## Search over share of S replaced by Se for a target volume per atom in NbWTe2S2 (P3m1)

This record follows a search for the share of S replaced by Se that brings the volume per atom of NbWTe2S2 (P3m1) to 24.553 Å³, within 0.080 Å³. All runs used rVV10 in the unnamed code. Keep in mind that runs exist for 0, 25, 50, 75 and 100 % only.

At 25 %, the first run gives 23.618 Å³. Too low. Since one point says nothing about the direction, we make a second run at 50 %, which gives 23.960 Å³. A linear estimate from the last two runs puts the target near 93 %. We use the closest available setting, 100 %, and get 24.783 Å³. A straight line through the last two runs reaches the target at about 86 %. The nearest setting available is 75 %, which gives 24.363 Å³. The target of 24.553 Å³ lies between the results for 75 % and 100 %, two neighbouring settings, and neither comes close enough. The best available is 75 % at 24.363 Å³. Interpolating linearly between them puts the target at roughly 86 %.

The table below lists every run described above, in the order in which it was made.

```json
[
  {"share replaced (%)": 25, "volume per atom (Å³)": 23.618},
  {"share replaced (%)": 50, "volume per atom (Å³)": 23.960},
  {"share replaced (%)": 100, "volume per atom (Å³)": 24.783},
  {"share replaced (%)": 75, "volume per atom (Å³)": 24.363}
]
```